Using MACE-MPA-0 calculations in MACE, one crystal at a time, we look among 11 crystals that contain gallium for a mean nearest-neighbour distance of 2.52 Å, within 0.02 Å. For each candidate we already know the mean atomic mass, as shown in the following table.

| candidate | structure | mean atomic mass (u) |
|---|---|---|
| Mn2AlGa | Pmmm | 51.65 |
| GaNi3Hg2 | P4/mmm | 107.83 |
| AlGaInN3 | Cc | 42.26 |
| AlGaIn2As4 | P3m1 | 78.25 |
| Ga5InAs3P3 | Pm | 65.09 |
| Zr4GaIn | P-6m2 | 91.57 |
| AlGa2InSb4 | R3m | 96.04 |
| Ga5As2P3 | R3m | 59.14 |
| AlGaBP3 | C222_1 | 33.41 |
| Ti2GaCuS6 | P4/mmm | 42.14 |
| LiGa2Pd | Heusler | 63.20 |

Earlier results give a useful hint here. For crystals that contain gallium, a higher mean atomic mass mostly goes together with a larger mean nearest-neighbour distance, so we can use the mean atomic mass of each candidate to guide the choice.

The search opens with Ga5InAs3P3, whose mean nearest-neighbour distance is 2.42 Å.

The value lies below the target, so the next candidate should have a higher mean atomic mass. We take AlGaIn2As4, with 78.25 u, and obtain 2.53 Å.

We have therefore found the crystal we were looking for, after two runs in total.